## Dependence of the lattice parameter a of TaNbP2 (C2) on share of P replaced by N

At what share of P replaced by N does TaNbP2 (C2) have a lattice parameter a of 4.608 Å, within 0.040 Å? Calculations with PET-OMAD-S in UPET answer this. Runs exist for 0, 33.3, 66.7, 83.3 and 100 % only.

The first run, at 0 %, gives 4.692 Å.

Too high a value at the very first setting, which lies at one end of the range, leaves settings on one side only. Of these, 66.7 % is tried next and gives 4.278 Å.

The target now lies between the results at 0 % and 66.7 %, so the next run is at 33.3 %, between them. It gives 4.516 Å.

The target of 4.608 Å lies between the results for the neighbouring settings 0 % and 33.3 %, but neither result is within the tolerance. The closest is 0 %, with 4.692 Å. A straight line between the two results reaches the target at about 16 %.